The minimum direct gap we want: a search through crystals that contain tungsten

Among 12 crystals that contain tungsten, I look for one with a minimum direct gap of 1.598 eV, within 0.030 eV, calculating one candidate at a time with r2SCAN+rVV10 in the unnamed code. Earlier calculations give the volume per atom for each candidate, listed below.

```
candidate     structure  volume per atom (Å³)
WMoO6            Pmc2_1                12.287
WMoTe4             Cmm2                26.314
W2MoO9             Cmmm                14.845
W4S3O5               Cm                14.687
W2MoO6             P3m1                11.244
W3MoO8            P-6m2                11.300
W2MoS6             P3m1                18.098
WMo3Se8           P-6m2                20.653
WMo3Te7Se          P3m1                24.998
W2Mo2Te5Se2S         Cm                23.473
W4Te5S3              Cm                22.968
WMoS4              Pmma                18.103
```

I let earlier results for crystals that contain tungsten guide the choice. In those, the minimum direct gap is mostly smaller where the volume per atom is larger.

1. First comes W4Te5S3. Its minimum direct gap is 1.159 eV.
2. The result falls short, so a crystal with a smaller volume per atom comes next. For W2MoS6 (18.098 Å³) I get 1.595 eV.

This lies within the tolerance, so the search ends with this crystal after two runs.